Which of 12 lanthanum-doped crystals has a change in volume per atom of 1.28 % within 0.30 %? Candidates are calculated one after the other with PBE in VASP 6.6.1. Values of distance to the site's neighbours for each candidate, from earlier calculations, are listed below.

| candidate | crystal structure | defect | mean distance to neighbours (Å) |
|---|---|---|---|
| HfO2 | P4_2/nmc | La-doped, +0.75% biaxial strain in the (001) plane, cell of 24 atoms | 2.40 |
| Sr5Ca3 | I4/mmm | La-doped, cell of 32 atoms | 4.10 |
| BiFeO3 | R3c | La-doped, cell of 30 atoms | 2.38 |
| Zn3CdO4 | P-4m2 | La-doped, cell of 32 atoms | 2.28 |
| Ba2SrZr3O9 | P-3m1 | La-doped, cell of 30 atoms | 2.95 |
| Mg2Zr3O8 | P6_3mc | La-doped, cell of 26 atoms | 2.38 |
| MgZn2O3 | Cmc2_1 | La-doped, cell of 24 atoms | 2.27 |
| MgZnO2 | P-4m2 | La-doped, +2% biaxial strain in the (001) plane, cell of 32 atoms | 2.28 |
| Sr2ZrHfO6 | I4/m | La-doped, cell of 40 atoms | 2.66 |
| BaTiO3 | R3m | La-doped, −1% biaxial strain in the (0001) plane, cell of 35 atoms | 2.77 |
| KAu4Sn2 | I4/mcm | La-doped, cell of 28 atoms | 3.29 |
| SrCa2MgSi2 | P2_1/c | La-doped, cell of 24 atoms | 3.33 |

Earlier results for lanthanum-doped crystals show that those with a larger distance to the site's neighbours mostly have a smaller change in volume per atom. This guides the choice of candidates.

Starting with La-doped MgZn2O3, the result is 6.77 %. The result exceeds the target. The next candidate has a larger distance to the site's neighbours: La-doped KAu4Sn2 (3.29 Å), which gives -2.27 %. The linear estimate is a distance to the site's neighbours of about 2.89 Å. Among the candidates not yet calculated, La-doped Ba2SrZr3O9 is closest with 2.95 Å. It gives -0.44 %. A linear estimate from the last two results gives a distance to the site's neighbours of roughly 2.63 Å. The closest remaining candidate is La-doped Sr2ZrHfO6 (2.66 Å), with a result of -0.01 %. The result falls short of the target. The next candidate has a smaller distance to the site's neighbours: La-doped HfO2 (2.40 Å), which gives 4.79 %. The five runs completed do not yield the wanted crystal. Taken together with the search rule, they bound its distance to the site's neighbours between 2.40 Å and 2.66 Å. None of the candidates not yet computed has a distance to the site's neighbours in that interval, so the search stops here. The closest result was La-doped Sr2ZrHfO6's, at -0.01 %.